### Finding the pressure that gives La2ScRuO6 (P4/mmm) a chosen density

For La2ScRuO6 (P4/mmm) we are looking for the pressure that gives a density of 6.83 g/cm³, with a tolerance of 0.01 g/cm³. The calculations use MACE-MPA-0 in MACE 0.3.16. The settings we can run are 0, 1.5, 3 and 6 GPa, and those are the only ones available to us.

The first run is at 0 GPa, and it gives 6.62 g/cm³.

The result is too low. It helps to recall that pressure raises the density. Following that, we try 3 GPa, which gives 6.72 g/cm³.

A straight line through the last two runs reaches the target at about 6.3 GPa. The nearest setting we can use is 6 GPa, and it gives 6.83 g/cm³.

This is close enough to 6.83 g/cm³, and we can stop after three runs.